# Finding the thickness of a film with (10-10) faces that gives CrSb (NiAs type) the wanted net spin moment per atom

I want to find the thickness of a film with (10-10) faces at which CrSb (NiAs type) has a net spin moment per atom of 1.48 μB, to within 0.01 μB. The runs use PBE in GPAW 26.7.0. For reference, the settings that can be run are 3.5, 7, 10.4 and 13.9 Å. Values in between cannot be computed directly.

Starting at 3.5 Å, the calculation gives 1.55 μB. The value from the first run, taken at an end of the range, was too high. The settings left to try all lie on the same side of it. Of these, 7 Å is next, with a result of 1.51 μB. That moved toward the target without reaching it. Going further, to 10.4 Å, gives 1.48 μB. The target of 1.48 μB is now met within the tolerance, so the search ends after three runs.

Below is the full list of these runs, in the order in which they were run.

| thickness (Å) | net moment per atom (μB) |
|---|---|
| 3.5 | 1.55 |
| 7 | 1.51 |
| 10.4 | 1.48 |